Finding a target formation energy among crystals that contain boron

This search goes through 12 crystals that contain boron, calculating the formation energy of each in turn with PBEsol in the unnamed code, until one reaches -0.1671 eV/atom within 0.0400 eV/atom. Known values of the volume per atom, from earlier calculations, for each candidate:

<table>
<tr><th>candidate</th><th>volume per atom (Å³)</th></tr>
<tr><td>LiAgB2O4 (I-4)</td><td>8.45</td></tr>
<tr><td>Sc3B5As4P4 (Pm)</td><td>15.62</td></tr>
<tr><td>B4AsP3 (Cm)</td><td>12.02</td></tr>
<tr><td>GaB2PN2 (Imm2)</td><td>14.25</td></tr>
<tr><td>LaCd2Ru2B (P4/mmm)</td><td>17.91</td></tr>
<tr><td>TiB (Pnma)</td><td>10.40</td></tr>
<tr><td>GaBP2 (R3m)</td><td>15.63</td></tr>
<tr><td>ScGa2B3N6 (Cm)</td><td>8.87</td></tr>
<tr><td>GaB2SbP2 (P3m1)</td><td>16.42</td></tr>
<tr><td>GaB2As3 (P3m1)</td><td>16.34</td></tr>
<tr><td>FeNi3B4 (Pm)</td><td>7.78</td></tr>
<tr><td>AlB5Sb6 (P3m1)</td><td>19.36</td></tr>
</table>

Guiding the choice is a trend from earlier results for crystals that contain boron: those with a larger volume per atom mostly have a higher formation energy.

For GaB2As3, the first candidate, the formation energy is 0.0608 eV/atom. Above target, so the search moves to a smaller volume per atom: GaB2PN2 at 14.25 Å³ gives -0.6054 eV/atom. From the last two results, a straight line points to a volume per atom near 15.63 Å³. Running GaBP2, at 15.63 Å³, gives -0.1631 eV/atom. That matches the target of -0.1671 eV/atom, so this is the crystal the search was looking for. Total: three runs.